At which pressure does ZnSiN2 (R-3m) attain an isotopically pure lattice thermal conductivity at 300 K of 14.05 W/(m K), within a tolerance of 0.20 W/(m K)? Calculations with PBEsol in VASP are used to answer this. Calculations are available only at the following settings: 0, 2, 4, 6 and 8 GPa.

Starting at 0 GPa, the value obtained is 12.90 W/(m K). At the extreme setting used first, the computed value is too low. The remaining settings lie on a single side, and 4 GPa is taken next. It gives 15.32 W/(m K).

On a linear estimate from the last two runs, the target lies near 1.9 GPa. The closest setting available is 2 GPa, and the result there is 14.08 W/(m K). The result matches the target within the tolerance, and the workflow stops after three runs.